Goal: a mean nearest-neighbour distance of 2.4678 Å (within 0.0030 Å) for SiGe2Sn (Pmm2), reached by changing the pressure. Calculations were done with PBE in VASP. The possible settings were 0, 1, 2, 3 and 4 GPa, and runs were restricted to these.

Starting at 0 GPa, we obtained 2.5207 Å.

Because pressure usually brings the atoms closer together and the last result was too high, the next setting followed directly: 1 GPa. Its run gave 2.5059 Å.

From a linear estimate through the last two runs, the target lay at about 3.6 GPa. We ran the nearest available setting, 4 GPa, and got 2.4680 Å.

This was close enough to 2.4678 Å, which ended the search after three runs.